Determination of the biaxial strain in the (001) plane that gave Ga2O3 (C2/m) the wanted density

The task was to find the biaxial strain in the (001) plane at which the density of Ga2O3 (C2/m) reached 6.08 g/cm³, within 0.02 g/cm³. This was determined with LDA calculations in CP2K 2026.2. Runs were possible only at -2, -1, 0, +1 and +2 %.

The starting point was 0 %. The result was 5.99 g/cm³. Because stretching a crystal usually lowers its density, and because the value so far was too low, the search continued with -2 %. This run gave 6.15 g/cm³. A linear estimate from the last two results put the target at about -1.1 %. The run was made at -1 %, the closest setting, and gave 6.07 g/cm³. The result met the target of 6.08 g/cm³ within the tolerance, so no further runs were made.